Calculations with PBE, performed in GPAW 26.7.0, are used to locate the share of Cd replaced by Mg at which CdI2 (single layer) has a mean nearest-neighbour distance of 3.0302 Å, within 0.0040 Å. Calculations are available only at the following settings: 0, 25, 50, 75 and 100 %.

The first run, at 25 %, gives 2.9887 Å. The value falls short of the target. Since one point alone gives no direction, a further run follows at 75 %, yielding 2.9598 Å. The change was in the wrong direction, and the next calculation is placed on the other side, at 0 %. The result is 3.0315 Å. That is close enough to the target of 3.0302 Å, so the search stops after three runs. If the value is interpolated between runs, 3.0302 Å itself corresponds to roughly 0.8 %.